Sought: the biaxial strain in the (001) plane that brings the density of B2AsN (P-4m2) to 4.649 g/cm³, within 0.010 g/cm³. Each run uses r2SCAN in VASP 6.6.1. Runs are restricted to -2, -1, 0, +1 and +2 %, and the search is confined to these settings.

Starting at 0 %, the result is 4.795 g/cm³. It is known that stretching a crystal usually lowers its density. Because the current value is too high, the next run used +1 % and obtained 4.721 g/cm³. The last two runs, joined by a straight line, point to about +2.0 %. At +2 %, the nearest available setting, the result is 4.650 g/cm³. This is within the tolerance. The search is complete after three runs.